## Screening crystals of space group I-42m that contain sulfur for a target net spin moment per atom

This memo covers a search through 9 crystals of space group I-42m that contain sulfur for a net spin moment per atom of 0.616 μB, with a tolerance of 0.020 μB. I run PBEsol calculations in GPAW on one candidate at a time.

The candidates and their volumes per atom, taken from earlier calculations, are listed below.

```
candidate  volume per atom (Å³)
Na2MnGeS4                19.712
MnCu2PbS4                20.148
Li2CoSnS4                20.396
FeCu2GeS4                17.984
FeAg2SnS4                21.946
Li2MnSnS4                21.373
MnIn2AgS4                23.467
MnAu2SnS4                22.358
MnAg2SnS4                22.575
```

Earlier results for crystals of space group I-42m that contain sulfur show that those with a larger volume per atom mostly have a larger net spin moment per atom. I used this to guide the choice. Starting with MnCu2PbS4, I obtain a net spin moment per atom of 0.383 μB. The value lies below the target, which points to a larger volume per atom. The next candidate is FeAg2SnS4, with 21.946 Å³, and it yields 0.498 μB. Since the result is below the target, I picked a crystal with a larger volume per atom: MnAg2SnS4, at 22.575 Å³. It gives 0.617 μB. That matches the target of 0.616 μB, and the search ends after three runs.